Sought: the biaxial strain in the (0001) plane that brings the density of Al3InO6 (R3) to 4.999 g/cm³, within 0.008 g/cm³. Each run uses PBEsol in VASP 6.6.1. The available settings are 0, +0.8, +1.6 and +2.4 %. No other setting can be run.

At 0 %, the first calculation gives 5.111 g/cm³. It is known that stretching a crystal usually lowers its density. Because the current value is too high, the next run used +0.8 % and obtained 5.055 g/cm³. The last two runs, joined by a straight line, point to about +1.60 %. At +1.6 %, the nearest available setting, the result is 5.000 g/cm³. At +1.6 %, the value of 5.000 g/cm³ meets the target of 4.999 g/cm³, after three runs in all.

Taken together, the runs form the sequence shown in the table below, from first to last.

| strain (%) | density (g/cm³) |
|---|---|
| 0 | 5.111 |
| 0.8 | 5.055 |
| 1.6 | 5.000 |